The target here is a lattice parameter a of 5.9783 Å for TiPtGe (half-Heusler), accepted within 0.0010 Å. Runs at different values of the share of Pt replaced by Pd are calculated with PET-OMat-S in UPET until one meets it. Only the settings 0, 25, 50, 75 and 100 % can be computed.

The first run, at 100 %, gives 5.9588 Å. With the first run at the edge of the available settings already too low, the search can only continue in one direction. It proceeds to 50 %, where the result is 5.9746 Å. Since the result moved toward the target but fell short, the next setting is 25 %, further in the same direction. It gives 5.9817 Å. The target of 5.9783 Å lies between the results for 25 % and 50 %, which are neighbouring settings, but neither result is within the tolerance. The closest is 25 %, with 5.9817 Å. A straight line between the two results reaches the target at about 37 %.